The density of NaTaN2 (R-3m) depends on the biaxial strain in the (0001) plane. Target: 7.785 g/cm³, tolerance 0.030 g/cm³. Each run is a PET-OMat-S+D3(BJ) calculation in UPET 0.3.1. Runs are possible at 0, +1.5, +3 and +4.5 % only.

At 0 %, the first calculation gives 8.187 g/cm³.

Current result: too high. From physics, stretching a crystal usually lowers its density. So the search moves to +1.5 %. Result: 7.993 g/cm³.

The last two points, joined by a straight line, hit the target near +3.1 %. Next run: +3 %. Result: 7.802 g/cm³.

That meets the target of 7.785 g/cm³ within the tolerance. No further runs are needed.